In this example we ask at which share of Mo replaced by Nb the density of Mo (bcc) reaches 8.436 g/cm³, within 0.080 g/cm³. We answer the question with calculations using SevenNet-l3i5 in SevenNet. The calculations can be carried out only at the following settings: 0, 25, 50, 75 and 100 %.

At 50 %, the calculated value is 9.186 g/cm³. The value is above the target, but one run alone does not show which way to move. A second run at 75 % yields 8.822 g/cm³.

The last step went in the right direction but not far enough, so we go further, to 100 %. This gives 8.425 g/cm³. The result meets the target of 8.436 g/cm³ within the tolerance, and no further runs are needed. Interpolating between the calculated points, we expect exactly 8.436 g/cm³ at about 99.3 %.